The surface energy of 10 films that contain yttrium is calculated one candidate at a time, with r2SCAN in VASP, until one comes within 0.03 J/m² of 1.20 J/m². Values of mean nearest-neighbour distance from earlier calculations are available for all candidates and are given below.

```
candidate      crystal structure    film  mean nearest-neighbour distance (Å)
YAlO3(11-20)                R-3c  10.5 Å                                 1.93
Ba2YTaO6(110)              Fm-3m   8.9 Å                                 2.15
YPtSb(110)          half-Heusler   4.6 Å                                 2.68
YSc4N5(001)                 I4/m   4.6 Å                                 2.15
YPtBi(110)          half-Heusler   4.8 Å                                 2.71
YAs(001)               rock salt  17.2 Å                                 2.88
YAuSn(110)          half-Heusler   7.0 Å                                 2.86
YIn3(111)             Cu3Au type  10.5 Å                                 3.20
Th3Y(111)             Cu3Au type  11.5 Å                                 3.47
Y2C(10-11)                  R-3m   6.1 Å                                 2.36
```

Earlier results for films that contain yttrium show that a larger mean nearest-neighbour distance mostly goes with a lower surface energy. This tendency guided the choice of candidates.

For the first candidate, Th3Y(111), the surface energy comes out as 1.00 J/m². To raise the result, a candidate with a smaller mean nearest-neighbour distance is selected: YIn3(111) (3.20 Å), giving 0.74 J/m². Contrary to the rule of thumb, YIn3(111) gives a value further from the target. The mean nearest-neighbour distance is therefore not the sole factor, and the search goes on. Since the result is too low, Y2C(10-11) is chosen next for its smaller mean nearest-neighbour distance of 2.36 Å. Its calculated value is 1.26 J/m². This result is too high, so a crystal with a larger mean nearest-neighbour distance is taken next: YPtSb(110), with 2.68 Å. It gives 1.19 J/m². This crystal is therefore the one sought.